Among 9 crystals of space group C2/m, the search is for a crystal with a band gap of 1.95 eV, within 0.10 eV, and the candidates are taken one by one and calculated with RPBE using SIESTA. The calculations start from crystal structures that had already been relaxed with PBE. The mean atomic mass of each candidate is already known and is listed in the table below.

| candidate | mean atomic mass (u) |
|---|---|
| ScGaO3 | 32.5 |
| Nb3Mo2N5 | 54.1 |
| Sc5InN6 | 35.3 |
| ScAlO3 | 24.0 |
| HfNbV2O8 | 41.8 |
| LaYRu4Sb4 | 111.9 |
| Hf3Ti2NbC6 | 66.3 |
| ScAl3Ga2N6 | 29.1 |
| ScInO3 | 41.6 |

Previous results for crystals of space group C2/m suggest an opposing trend: where the mean atomic mass is higher, the band gap is mostly smaller, and the search draws on this. The first crystal calculated is Sc5InN6, which gives 0.57 eV. Since this is too low, a crystal with a lower mean atomic mass is taken next: ScAlO3, with a mean atomic mass of 24.0 u, which gives 4.05 eV. Because the value exceeds the target, ScGaO3 is tried next, since its mean atomic mass of 32.5 u is higher. It returns 3.45 eV. Across the three runs carried out, no crystal met the requirement. The guiding rule and the values already obtained indicate that the desired mean atomic mass should lie between 32.5 u and 35.3 u, and because none of the untried candidates falls inside these bounds, the search was brought to an end. The nearest value was found for Sc5InN6, namely 0.57 eV.